At which pressure does AlCuO2 (P6_3/mmc) attain an electronic permittivity of 5.74, to within 0.01? This was determined from PBE calculations performed with Quantum ESPRESSO. All structures used here were relaxed beforehand with PBEsol. Calculations are available only at the following settings: 0, 4, 8 and 12 GPa.

The first run, at 12 GPa, gives 5.85. A value above the target at the limiting setting restricted the search to the settings on the opposite side. Accordingly, 4 GPa was chosen for the second run, and it gave 5.73. The result is within the tolerance, so no further runs were required. The exact target of 5.74 corresponds, by interpolation between the runs, to about 4.67 GPa.